Target: a volume per atom of 16.2 Å³ for HfTiSi2Ge2 (F222), within 0.1 Å³. The biaxial strain in the (001) plane is varied. Runs use PBEsol in the unnamed code. Runs are available only at -2.4, -1.2, 0, +1.2 and +2.4 %.

First run: 0 %, giving 15.6 Å³. So far the value is too low. The search moves to +2.4 % because stretching a crystal usually gives it more volume. Result: 16.2 Å³. This is within the tolerance. The search ends.